Goal: among 12 crystals of two elements, find one whose mean nearest-neighbour distance is 2.09 Å within 0.03 Å. Calculations use BEEF-vdW in VASP 6.6.1, one crystal at a time. The mean atomic mass of each candidate is already known:

```
candidate           mean atomic mass (u)
ZrB2 (P6/mmm)                         38
IrW (Cmmm)                           188
MnIr (P4/mmm)                        124
Al2O3 (I4/mmm)                        20
AlCu3 (Cu3Au type)                    54
TiO2 (rutile)                         27
Si7Sn (R3m)                           39
Ti3Cu4 (I4/mmm)                       57
AlTe (rock salt)                      77
ZnTe (P6_422)                         96
MoC (NiAs type)                       54
SiSe2 (C222_1)                        62
```

We use a trend from earlier results for crystals of two elements: where the mean atomic mass is higher, the mean nearest-neighbour distance is mostly larger.

1. For TiO2, the first candidate, the mean nearest-neighbour distance is 1.97 Å.
2. Too low. Next is ZrB2, whose mean atomic mass is higher, at 38 u. The result is 2.07 Å.

That is the crystal we were after. The search ends.